**Matching a target volume per atom within crystals of three elements**

Problem: which of 13 crystals of three elements has a volume per atom of 15.1 Å³, within 0.8 Å³? The volume per atom is calculated with LDA in CP2K, one candidate at a time.

Each candidate's mean atomic mass is listed here:

\begin{tabular}{lr}
\hline
candidate & mean atomic mass (u) \\
\hline
Mo3As2P (P-62c) & 78 \\
ZnCd2F6 (Immm) & 45 \\
AgInTe2 (C2/m) & 119 \\
Si6GeC5 (P31m) & 25 \\
ZnCd3Te4 (Cm) & 114 \\
Cd4Sb2Se (P-6m2) & 110 \\
Hg2TeS (R3m) & 140 \\
La2GeBr2 (R-3m) & 102 \\
MgZnO2 (Pna2\_1) & 30 \\
V2SnC (P6\_3/mmc) & 58 \\
InTlTe3 (R3m) & 140 \\
BiSbI (Cm) & 153 \\
Mg4Te3Se (Pmm2) & 70 \\
\hline
\end{tabular}

To choose the next candidate, use the trend seen earlier for crystals of three elements: those with a higher mean atomic mass mostly have a larger volume per atom. The search begins with ZnCd2F6, which gives 11.8 Å³. The result lies below the target, so V2SnC, whose mean atomic mass is higher at 58 u, is tried. It gives 12.8 Å³. Next comes Mo3As2P, whose mean atomic mass of 78 u is nearest to 88 u, where a straight line through the last two results reaches the target. It gives 15.0 Å³. The search therefore ends here, after three runs, with the crystal that reaches 15.1 Å³.